Crystals that contain silicon screened for a given minimum direct gap

Among 9 crystals that contain silicon, one with a minimum direct gap of 2.475 eV ± 0.200 eV is to be found. B3LYP calculations in VASP 6.6.1 are made for one candidate at a time. The calculations were done on structures that had previously been relaxed with PBE. For each candidate, the mean atomic mass is known beforehand. These values are listed here.

| candidate | mean atomic mass (u) |
|---|---|
| SiO2 (rutile) | 20.03 |
| CsRbSiF6 (F-43m) | 40.05 |
| Si2GeSnO8 (Pm) | 31.29 |
| HfTiSi2C4 (P3m1) | 41.32 |
| HfTiSi2O8 (Immm) | 34.21 |
| SiGeSn (Cm) | 73.14 |
| SiO2 (Fd-3m) | 20.03 |
| SiGe (zinc blende) | 50.36 |
| Y2Si2O7 (C2/m) | 31.45 |

Previous calculations on crystals that contain silicon mostly show a smaller minimum direct gap for those with a higher mean atomic mass. The search was guided accordingly.

First, Si2GeSnO8 is tried, giving 4.129 eV. With the result above the target, CsRbSiF6 is calculated next, as its mean atomic mass of 40.05 u is higher. This yields 9.251 eV. With CsRbSiF6, the result moved away from the target instead of toward it. The mean atomic mass is evidently not all that counts, and further candidates are tried. Since the value is too high, a higher mean atomic mass is looked for. SiGeSn (73.14 u) is chosen and gives 0.895 eV. The value lies below the target, and a candidate with a lower mean atomic mass is taken: SiGe (50.36 u), which gives 2.384 eV. This crystal is therefore the one that was sought, and the search ends after four runs.